The question is which of 11 aluminium vacancies in crystals that contain aluminium reaches a defect formation energy of 2.4 eV, within 0.2 eV. I compute the candidates one by one with r2SCAN in VASP. For each candidate, the outward shift of the neighbours is available from earlier calculations:

| candidate | crystal structure | defect | mean outward shift of neighbours (Å) |
|---|---|---|---|
| NbAlRu2 | Heusler | Al vacancy, cell of 31 atoms | 0.01 |
| Nb3Al | Pm-3n | Al vacancy, cell of 31 atoms | 0.01 |
| Al5InP6 | C222 | Al vacancy (site 3 of 3), cell of 23 atoms | 0.01 |
| Al7Sb6As | R3m | Al vacancy (site 2 of 7), cell of 41 atoms | 0.08 |
| Al4Ga2PN5 | P3m1 | Al vacancy (site 3 of 4), cell of 35 atoms | 0.39 |
| Sr3AlO | Pm-3m | Al vacancy, cell of 39 atoms | 0.08 |
| YAl2 | cubic Laves | Al vacancy, cell of 23 atoms | -0.02 |
| NbAl10Mo | P312 | Al vacancy (site 3 of 5), cell of 35 atoms | -0.02 |
| YSc2AlN4 | P2/m | Al vacancy, cell of 31 atoms | 0.24 |
| NbAl6W | Cmmm | Al vacancy (site 2 of 3), cell of 31 atoms | -0.06 |
| Al3GaSbN3 | – | Al vacancy (site 3 of 3), sheet, cell of 31 atoms | 0.20 |

I chose candidates with this in mind: among aluminium vacancies in crystals that contain aluminium, earlier results show that the defect formation energy is mostly higher where the outward shift of the neighbours is larger.

For the Al vacancy in Al5InP6, the first candidate, I get 5.4 eV.

Since the value is above the target, I choose the Al vacancy in YAl2, whose outward shift of the neighbours is smaller at -0.02 Å. Its result is 2.3 eV.

This is the crystal I was looking for.